Search over biaxial strain in the (001) plane for a wanted density of ZnNiCu2 (P4/mmm)

It was to be found at which biaxial strain in the (001) plane the density of ZnNiCu2 (P4/mmm) comes to 9.138 g/cm³, within 0.010 g/cm³. For this, calculations were run with r2SCAN in the unnamed plane-wave code. No runs can be made at settings other than -1, 0, +1 and +2 %.

A value of 9.061 g/cm³ was obtained from the first run, at 0 %. It is known that stretching a crystal usually lowers its density. With the current value too low, the search was therefore moved to -1 %, where 9.135 g/cm³ was found. This agrees with the target of 9.138 g/cm³ within the tolerance. In total, two runs were made.